## Finding the biaxial strain in the (10-10) plane at which LaYScAlO6 (R3) reaches a target mean nearest-neighbour distance

At which biaxial strain in the (10-10) plane does the mean nearest-neighbour distance of LaYScAlO6 (R3) reach 2.035 Å, within 0.001 Å? Calculations with PBE in VASP 6.6.1 should answer this. Keep in mind that runs are restricted to 0, +0.8, +1.6 and +2.4 %.

A first run at 0 % comes out at 2.027 Å. So far the result is too low. We know that stretching a crystal usually moves its atoms apart. That points to +0.8 %, which gives 2.031 Å. The linear estimate from the last two runs is about +1.60 %. The closest available setting is +1.6 %, and it gives 2.035 Å. This meets the target, and we stop.